**Screening crystals of three elements for a wanted Young's modulus**

Goal: among 10 crystals of three elements, find one whose Young's modulus is 49 GPa, allowing 7 GPa either way. We run SevenNet-0 in SevenNet for one candidate at a time.

The table below lists the volume per atom for each candidate, as found in earlier calculations.

| candidate | volume per atom (Å³) |
|---|---|
| Y4P3S (Pm-3m) | 22.47 |
| TiVO4 (Pmc2_1) | 16.91 |
| CoCuSn2 (Pnnm) | 18.18 |
| HfTaO4 (P4/mmm) | 10.71 |
| ThGeTe (I4/mmm) | 27.48 |
| CoNiW2 (Pmmm) | 13.30 |
| Mg6As3P (R-3m) | 23.58 |
| CaCu2Sn2 (C2/m) | 21.64 |
| Hf4C3O (R-3m) | 12.35 |
| Pb2SeS (R-3m) | 28.57 |

In earlier results for crystals of three elements, the crystals with a lower Young's modulus were mostly the ones with a larger volume per atom, so we use the volume per atom to guide the search.

Starting with Y4P3S, we get 115 GPa. To bring the value down, we choose a crystal with a larger volume per atom, namely ThGeTe (27.48 Å³). The result is 74 GPa. That is too high. The next candidate, Pb2SeS, has a larger volume per atom (28.57 Å³) and gives 55 GPa. So this crystal matches within the tolerance, and the search stops here.